## Screening crystals of space group I4mm for a chosen mean nearest-neighbour distance

Aim: find which of 13 crystals of space group I4mm reaches a mean nearest-neighbour distance of 2.49 Å, give or take 0.02 Å. Method MACE-MPA-0, program MACE 0.3.16, one crystal at a time. I already have the mean atomic mass for each of them:

| candidate | mean atomic mass (u) |
|---|---|
| LaLuMgS4 | 66.63 |
| ZrTiN2O | 36.62 |
| BaCaTiO4 | 41.32 |
| ZrHfPb2O6 | 78.01 |
| Sr3HfRuO7 | 54.53 |
| Ba4BiPO | 115.04 |
| Ta2NbSiC2 | 84.49 |
| BaTi2PbO6 | 53.63 |
| LaYMgO4 | 45.16 |
| AlFeMo | 59.59 |
| BaCaRuO4 | 48.92 |
| CoCuRu | 74.52 |
| HfTa2Nb2N5 | 79.62 |

In earlier results for crystals of space group I4mm, mean atomic masses and mean nearest-neighbour distances mostly rise together, a higher mean atomic mass with a larger mean nearest-neighbour distance. That guides which candidate I try.

Run 1 is CoCuRu, giving 2.52 Å.

Since the value is too high, I pick LaLuMgS4, whose mean atomic mass is lower at 66.63 u. Result: 2.48 Å.

This is the crystal sought. Search finished after two runs.